**Finding the right longitudinal speed of sound among crystals that contain tin**

Our candidates are 10 crystals that contain tin. The goal is a longitudinal speed of sound of 6.12 km/s, within 0.10 km/s. Each calculation uses SevenNet-0 in SevenNet and covers one crystal.

Earlier calculations give the volume per atom of each candidate. Here they are.

```json
[
  {"candidate": "Ca6SnPbO2 (Fm-3m)", "volume per atom (Å³)": 22.960},
  {"candidate": "Mg5SnO6 (C2/m)", "volume per atom (Å³)": 10.865},
  {"candidate": "Zr2SiSnO8 (Pmmm)", "volume per atom (Å³)": 11.832},
  {"candidate": "Si4GeSnO12 (C2)", "volume per atom (Å³)": 14.315},
  {"candidate": "CuAuSn2 (Imm2)", "volume per atom (Å³)": 21.571},
  {"candidate": "TiSnPb2O6 (Fm-3m)", "volume per atom (Å³)": 13.270},
  {"candidate": "CdSnF4 (R-3m)", "volume per atom (Å³)": 15.197},
  {"candidate": "SnO2 (Pbca)", "volume per atom (Å³)": 13.190},
  {"candidate": "NiSnBi2O6 (R3)", "volume per atom (Å³)": 13.626},
  {"candidate": "Hf2GeSnO8 (P2/m)", "volume per atom (Å³)": 11.921}
]
```

Earlier results give us a rule of thumb for crystals that contain tin. When the volume per atom is larger, the longitudinal speed of sound is mostly lower. This guides which candidate we try.

1. First up is TiSnPb2O6, with a longitudinal speed of sound of 5.46 km/s.
2. This is too low, so we go to a crystal with a smaller volume per atom. That is Mg5SnO6, with 10.865 Å³. Its result is 6.71 km/s.
3. The linear estimate from the last two results is a volume per atom of about 12.000 Å³. Hf2GeSnO8, at 11.921 Å³, is the nearest one left. Its result is 6.31 km/s.
4. We are above the target. So we look for a larger volume per atom. SnO2, at 13.190 Å³, gives 6.06 km/s.

This is the crystal we were looking for.